Using PBE in Quantum ESPRESSO 7.5, we calculated the formation energy for one candidate at a time in order to find which of 12 crystals of four elements reaches −0.90 eV/atom within 0.09 eV/atom. For reference, the previously calculated mean nearest-neighbour distance of each candidate is given in the table.

```json
[
  {"candidate": "Zr2HfTiO8 (Amm2)", "mean nearest-neighbour distance (Å)": 2.0067},
  {"candidate": "LiScFe2O4 (P4/mmm)", "mean nearest-neighbour distance (Å)": 2.0040},
  {"candidate": "AlGaIn2O4 (P-31m)", "mean nearest-neighbour distance (Å)": 2.0463},
  {"candidate": "Sc8AlGaN10 (R-3m)", "mean nearest-neighbour distance (Å)": 2.2177},
  {"candidate": "HfNbCr2N2 (P4mm)", "mean nearest-neighbour distance (Å)": 2.0990},
  {"candidate": "Cs2AgSbCl6 (Fm-3m)", "mean nearest-neighbour distance (Å)": 2.9160},
  {"candidate": "Li2HfWO6 (R3)", "mean nearest-neighbour distance (Å)": 1.9659},
  {"candidate": "CaMg2Sn2S5 (I4/mmm)", "mean nearest-neighbour distance (Å)": 2.6614},
  {"candidate": "CsLiWO4 (I-4)", "mean nearest-neighbour distance (Å)": 2.0161},
  {"candidate": "Cu2ZnSnS4 (Pmn2_1)", "mean nearest-neighbour distance (Å)": 2.3381},
  {"candidate": "BaV2PbSe6 (P-6m2)", "mean nearest-neighbour distance (Å)": 2.6988},
  {"candidate": "MnZnCd2Te4 (Cm)", "mean nearest-neighbour distance (Å)": 2.7426}
]
```

Among crystals of four elements, earlier results show that a larger mean nearest-neighbour distance generally goes with a higher formation energy. This trend guided the choice of candidates. The search started with Li2HfWO6, yielding −2.60 eV/atom. With the result below the target, the search moved to CaMg2Sn2S5, whose mean nearest-neighbour distance is larger at 2.6614 Å, and obtained −1.11 eV/atom. A straight line through the last two results places the target at a mean nearest-neighbour distance of about 2.7594 Å. Of the remaining candidates, MnZnCd2Te4 (2.7426 Å) comes closest, and it gave −0.36 eV/atom. Linear estimation from the two most recent results points to a mean nearest-neighbour distance of about 2.6841 Å. Among the remaining crystals, BaV2PbSe6, with 2.6988 Å, is closest and gave −0.81 eV/atom. As the value lies within the tolerance, this is the crystal sought, found after four runs.